Among 12 crystals that contain germanium, one with a minimum direct gap of 0.25 eV is sought, within 0.06 eV. The candidates are calculated one by one with LDA in GPAW. The structures used here come from an earlier relaxation with PBE+D3(BJ).

The mean atomic masses of all candidates are known in advance. They are shown below.

| candidate | mean atomic mass (u) |
|---|---|
| GeSn3SeS7 (P3m1) | 61.0 |
| GePbBr6 (P312) | 94.9 |
| GeSiC2 (P-6m2) | 31.2 |
| CdGeBr6 (R3) | 83.1 |
| SiGeN2F2 (Cmmm) | 27.8 |
| GeSn3Se4S4 (P3m1) | 72.7 |
| GeSnBi4Te8 (Cm) | 146.3 |
| GeSnF8 (C2/m) | 34.3 |
| Zr2SiGeO8 (Pmm2) | 34.3 |
| GePbAsP (R3m) | 96.4 |
| SiGe5AsP5 (Cm) | 51.8 |
| GeAsSe (Pnna) | 75.5 |

For crystals that contain germanium, earlier data link mean atomic mass and minimum direct gap in opposite directions. A higher mean atomic mass mostly comes with a smaller minimum direct gap. The search follows this link. The first candidate is SiGe5AsP5. Its minimum direct gap comes out as 0.38 eV. This is too high. So a crystal with a higher mean atomic mass is next: GeSn3SeS7, with 61.0 u. It gives 0.61 eV. GeSn3SeS7 did not follow the tendency. Its result is further from the target. The mean atomic mass is not the whole story, and the search goes on. To bring the value down, we picked GeAsSe, with a higher mean atomic mass of 75.5 u, and obtained 1.21 eV. The result for GeAsSe moved away from the target, against the rule of thumb. So the mean atomic mass is not all that counts. The search goes on. To bring the value down I chose GePbAsP, whose mean atomic mass of 96.4 u is higher. Its result is 0.26 eV. The search is complete after four runs. This crystal meets the target.